### Adjustment of pressure to meet a band gap specification for TaCuAg2Te4 (P-42m)

The task is to locate the pressure at which TaCuAg2Te4 (P-42m) reaches a band gap of 1.280 eV, with a tolerance of 0.010 eV. Calculations were done with r2SCAN in the unnamed code. Only the following settings can be checked: 0, 1.5, 3 and 6 GPa.

A first calculation at 0 GPa returns 1.355 eV. Run one was made at the end of the range and returned too high a value. That leaves settings on one side only. 1.5 GPa comes next and gives 1.282 eV. The result meets the target (1.280 eV) within tolerance. Search complete.